At which strain along [001] under uniaxial stress does the density of LaMnGe (P4/nmm) reach 6.88 g/cm³, within 0.01 g/cm³? BEEF-vdW calculations in VASP answer this. Calculations are available only at -2, -1, 0, +1 and +2 %.

A first calculation at 0 % yields 6.82 g/cm³. The value so far is too low. Since stretching a crystal usually lowers its density, the next run uses -2 %, which gives 6.88 g/cm³. The result lies within the tolerance, and the search stops here.